## Searching among crystals of space group R3m for a target effective electron mass

Which of these 8 crystals of space group R3m has an effective electron mass of 0.873 mₑ, within 0.020 mₑ? To answer that, the candidates were calculated one at a time with PBE in CP2K 2026.2.

Earlier calculations give the band gap for every candidate, listed here:

```json
[
  {"candidate": "Mg2Zn5CdSe8", "band gap (eV)": 0.926},
  {"candidate": "Mg2Zn5CdS8", "band gap (eV)": 1.669},
  {"candidate": "CdPbTe2", "band gap (eV)": 0.975},
  {"candidate": "Mg2Zn5CdTe8", "band gap (eV)": 0.890},
  {"candidate": "TiSi4C5", "band gap (eV)": 1.123},
  {"candidate": "Ga7As3P4", "band gap (eV)": 0.693},
  {"candidate": "Cs2PtBr3Cl3", "band gap (eV)": 1.686},
  {"candidate": "ZrSi4C5", "band gap (eV)": 0.721}
]
```

A helpful pattern from earlier work on crystals of space group R3m is that those with a larger band gap mostly have a larger effective electron mass. We can use that to decide which candidate to try. I started with Ga7As3P4, which gives 0.054 mₑ. The result is below the target. I therefore moved to a crystal with a larger band gap, namely Cs2PtBr3Cl3 (1.686 eV), which gives 0.887 mₑ. That is close enough to 0.873 mₑ, so the search stops with this crystal.